## Candidates for a target band gap among crystals of space group Cmc2_1

This memo records a search among 12 crystals of space group Cmc2_1 for a band gap of 0.8 eV within 0.2 eV, calculating one candidate at a time with PBE in CP2K. The geometries used here come from an earlier relaxation with PBEsol. For guidance, the already known mean atomic mass of the candidates is tabulated below.

```
candidate	mean atomic mass (u)
NiPt3Si4	94.53
Cs2S3	72.40
Li2PbO3	44.85
Si2As2O	44.40
K2S3	34.88
Cs2Te3	129.72
Cs2LiVO4	48.46
LaTaO4	63.98
LiSnSb	82.47
RbYCdAs2	87.33
GeSb2O5	49.52
LiSi2N3	17.52
```

For crystals of space group Cmc2_1, earlier results show that those with a higher mean atomic mass mostly have a smaller band gap. The next candidate is chosen on this basis.

The search starts with Li2PbO3, which gives 1.3 eV.

To bring the value down, a crystal with a higher mean atomic mass is taken: GeSb2O5, at 49.52 u. Its result is 2.2 eV.

Contrary to expectation, the result for GeSb2O5 moved away from the target. This shows that the mean atomic mass does not account for everything. The search continues from here. Since the value exceeds the target, Cs2S3 is chosen next for its higher mean atomic mass of 72.40 u. Result: 1.4 eV.

A straight line through the last two results places the target at a mean atomic mass of about 89.56 u. Of the remaining candidates, RbYCdAs2 is nearest, at 87.33 u, and gives 0.8 eV.

This crystal satisfies the requirement, so no further candidates are checked. Total: four runs.